Goal: the pressure where SrTi2SnO6 (P4/mmm)'s lattice parameter a comes to 3.937 Å, within 0.003 Å. Calculations are done with PBE in CP2K 2026.2. The choice of setting is limited to 0, 2, 4 and 8 GPa.

The calculation at 0 GPa comes first. It gives 3.951 Å. At this point the value is too high. The next setting follows from a known fact: pressure usually shortens the lattice parameters. So we take 4 GPa. This gives 3.922 Å. The last two runs give a straight line. It reaches the target at about 1.9 GPa. We run at 2 GPa, the nearest setting, and get 3.937 Å. That is close enough. The search took three runs.